Here we search for an elastic constant C12 of 29.2 GPa, within 4.0 GPa, among 12 crystals that contain indium. Candidates are calculated one at a time with PBE in VASP 6.6.1.

From earlier calculations we already know the mean nearest-neighbour distance of every candidate. Here they are:

| candidate | structure | mean nearest-neighbour distance (Å) |
|---|---|---|
| LiIn2Pt | Heusler | 2.8664 |
| InCu | CsCl type | 2.8547 |
| Mg3In | Cu3Au type | 3.1817 |
| In2O3 | R-3c | 2.1584 |
| In2Cd2O5 | P6_3/mmc | 2.1888 |
| Ga2InBSb4 | P3m1 | 2.5744 |
| Li2InPt | F-43m | 2.7628 |
| Sc2InCuO4 | P-6m2 | 2.0433 |
| In2Pt | antifluorite | 2.8048 |
| ZnIn2O4 | spinel | 2.1003 |
| ScInO3 | R3c | 2.0949 |
| Mg2MnIn | Heusler | 2.9666 |

We pick candidates with one trend in mind. In earlier results for crystals that contain indium, a larger mean nearest-neighbour distance mostly came with a lower elastic constant C12.

Our first run is for Li2InPt, which gives 68.3 GPa. We need a lower result, which points to a larger mean nearest-neighbour distance. Mg3In, with 3.1817 Å, gives 27.6 GPa. This is within the tolerance, so this crystal is the one we were looking for.